# Tuning the lattice parameter c of Bi (R-3m) by pressure

Using VASP with PBEsol, I determine at which pressure the lattice parameter c of Bi (R-3m) is 11.418 Å, to within 0.030 Å. I can run the calculations only at the following settings: 0, 1, 2 and 4 GPa.

The first run, at 2 GPa, gives 11.336 Å.
So far the value is too low. It is known that pressure usually shortens the lattice parameters. I therefore choose 1 GPa as the next setting and obtain 11.466 Å.
The search ends without a match. Neighbouring settings 1 GPa and 2 GPa bracket the target of 11.418 Å, yet both results stay outside the tolerance. I record 1 GPa as the closest, with 11.466 Å, and note that linear interpolation puts the target at about 1.4 GPa.